Which of 11 films with (100) faces that contain silicon has a work function of 2.7 eV, within 0.1 eV? We calculate the work function with PBEsol in VASP 6.6.1, one candidate at a time. Earlier calculations supply the mean nearest-neighbour distances listed here for all candidates.

\begin{tabular}{lrrr}
\hline
candidate & crystal structure & film & mean nearest-neighbour distance (Å) \\
\hline
Pt2W5Si5Ge3(100) & – & 8 Å, Pt at the surface & 2.58 \\
NiRuSiGe(100) & P2\_1 & 9.3 Å & 2.35 \\
LaYNi4Si4(100) & – & 8 Å, Y at the surface & 2.37 \\
NiSi(100) & Pmmn & 5.9 Å & 2.29 \\
TiTaSi2(100) & Immm & 3.5 Å & 2.54 \\
Hf2Nb3W3Si6Ge4(100) & – & 12 Å, Hf at the surface & 2.65 \\
NbWMoSi6(100) & Fmm2 & 9.1 Å & 2.56 \\
TaPtSi2(100) & Pmn2\_1 & 5.2 Å & 2.45 \\
NiPdSi2(100) & P2\_1 & 9.0 Å & 2.35 \\
Pd2SiGe(100) & Pmn2\_1 & 3.4 Å & 2.33 \\
LaYSi(100) & I4/mmm & 4.4 Å & 2.90 \\
\hline
\end{tabular}

Earlier results for films with (100) faces that contain silicon show a trend: as the mean nearest-neighbour distance grows, the work function mostly falls. This trend steers the choice of the next candidate.

For Pt2W5Si5Ge3(100), the first candidate, the calculation gives 4.9 eV.

That is too high, so the next candidate has a larger mean nearest-neighbour distance: LaYSi(100), at 2.90 Å. It gives 2.7 eV.

This crystal meets the target of 2.7 eV. The search ends after two runs.